Among 11 crystals that contain antimony, I want one whose mean nearest-neighbour distance is 2.399 Å, within 0.020 Å. I run PBEsol in Quantum ESPRESSO, one candidate after another. Each candidate with its known mean atomic mass:

```
candidate       structure  mean atomic mass (u)
In2BiSbS4            C2/m                  86.1
ScSb            rock salt                  83.4
Na2NbSbO6          P4/mmm                  35.7
Al4SbP3              Amm2                  40.3
VFeSb        half-Heusler                  76.2
Pb2SbF             P4/mmm                 138.8
Al2BSbAs2            Imm2                  56.1
AlGa6Sb3As4           R3m                  79.3
Al3Sb2P             I-4m2                  59.2
AlGa3Sb3P              Pm                  79.1
Cs2AgSbCl6          Fm-3m                  70.8
```

I rely on a trend seen in earlier results for crystals that contain antimony: a higher mean atomic mass usually means a larger mean nearest-neighbour distance. Starting with Al3Sb2P: 2.536 Å. That is above the target. Next is Al4SbP3, with a lower mean atomic mass of 40.3 u. Result: 2.404 Å. The search ends with Al4SbP3: 2.404 Å.